Target: an elastic constant C33 of 57.7 GPa, within 4.0 GPa. Candidates: 9 crystals that contain calcium. Each is calculated in turn with PBEsol in VASP.

Known values of the formation energy from earlier calculations are listed for all candidates.

```
candidate   structure  formation energy (eV/atom)
Ca2BiI           P3m1                       -1.20
CaTaNO2        P4/mmm                       -2.38
Ca3Te2Se        P-6m2                       -1.69
Ca2Bi          I4/mmm                       -0.80
CaCu2SnSe4      I-42m                       -0.61
K2CaH4         I4/mmm                       -0.34
SrCa2F6        I4/mmm                       -3.95
CaHg2Sb2        P-3m1                       -0.33
Ca2CdSe2F2      P-4m2                       -2.40
```

The choice of candidates relies on earlier results for crystals that contain calcium. There, the elastic constant C33 mostly falls as the formation energy rises. Those with a higher formation energy mostly have a lower elastic constant C33. Run 1: K2CaH4. Result: 42.0 GPa. Since the value is too low, CaCu2SnSe4 follows. Its formation energy of -0.61 eV/atom is lower. The calculation gives 55.5 GPa. Its value meets the target of 57.7 GPa within the tolerance. The search stops with this crystal.